Finding a target transverse speed of sound among crystals of space group R3 that contain oxygen

Which of 9 crystals of space group R3 that contain oxygen has a transverse speed of sound of 4.42 km/s, within 0.07 km/s? We calculate the transverse speed of sound one candidate at a time with PET-OMat-S+D3(BJ) in UPET.

The candidates and their known mean atomic masses:

| candidate | mean atomic mass (u) |
|---|---|
| Li2TaSbO6 | 41.3 |
| BaHfFe2O6 | 52.4 |
| Li2TiWO6 | 34.2 |
| Li2ZrSeO6 | 28.0 |
| LaFe2BiO6 | 55.6 |
| Li2ZrSO6 | 23.3 |
| Li7VO6 | 14.0 |
| Li2ZrWO6 | 38.5 |
| Li2WSnO6 | 41.2 |

Earlier results for crystals of space group R3 that contain oxygen show that those with a higher mean atomic mass mostly have a lower transverse speed of sound. We use this to guide the choice. A first calculation for LaFe2BiO6 yields 3.02 km/s. That is too low, so we take a crystal with a lower mean atomic mass: Li2ZrSeO6, with 28.0 u. It gives 4.38 km/s. That matches the target 4.42 km/s within the tolerance, and the search stops at this crystal after two runs.